The aim is to find, among 8 crystals that contain silicon, one with a band gap of 3.40 eV within 0.10 eV. Candidates are calculated one after the other with vdW-DF-C09 in SIESTA. The crystal structures were relaxed beforehand with r2SCAN. Each candidate's mean atomic mass is known beforehand and is given here.

| candidate | structure | mean atomic mass (u) |
|---|---|---|
| NiIr3Si8 | Pm-3m | 71.67 |
| Ni7Si2Ge2 | P3m1 | 55.66 |
| HfSiO4 | I4_1/amd | 45.10 |
| Si7Ge | Amm2 | 33.65 |
| Zn4Si3GeN8 | P-4 | 33.15 |
| ZrHfSi2Ge2 | C2 | 78.52 |
| Mg2SiGeO6 | Cc | 24.53 |
| Si2GeSnO8 | P1 | 31.29 |

Among crystals that contain silicon, a higher mean atomic mass has mostly gone with a smaller band gap in earlier results, and the search uses this as a guide.

Starting with Si7Ge, the result is 0.43 eV. This is too low, so a crystal with a lower mean atomic mass is next: Mg2SiGeO6, with a mean atomic mass of 24.53 u. It gives 3.38 eV. The crystal matches the target value 3.40 eV within the tolerance, which ends the search.